This entry documents a search among 9 crystals of three elements for a minimum direct gap of 0.9 eV (tolerance 0.1 eV), evaluating candidates individually with PBEsol in Quantum ESPRESSO 7.5.

The volume per atom of each candidate is known from earlier calculations and is listed below.

```
candidate         structure  volume per atom (Å³)
Ga3AlN4                  Pm                 11.16
ScGaN2               P4/nmm                 10.37
Ge2CO6                 C222                 13.10
AgIO3                  P6_3                 16.18
La4S3O3                P2/m                 21.18
ZrTiS4                  I-4                 26.35
CaLiF3     cubic perovskite                 10.08
Al5GaSb6              P-4m2                 29.00
MgTiO3                  R-3                 10.22
```

For crystals of three elements, earlier results indicate that volume per atom and minimum direct gap mostly move in opposite directions. Candidates with a larger volume per atom are therefore expected to have a smaller minimum direct gap.

1. The search starts with Ga3AlN4, which gives 2.4 eV.
2. To bring the result down, a crystal with a larger volume per atom is chosen, namely AgIO3 at 16.18 Å³, and it yields 2.1 eV.
3. As the result exceeds the target, the next candidate should have a larger volume per atom. ZrTiS4, with 26.35 Å³, yields 1.9 eV.
4. The value is above the target. Next comes a crystal with a larger volume per atom: Al5GaSb6, at 29.00 Å³. Its result is 0.9 eV.

This value lies within the tolerance, which identifies the crystal sought. The search stops after four runs.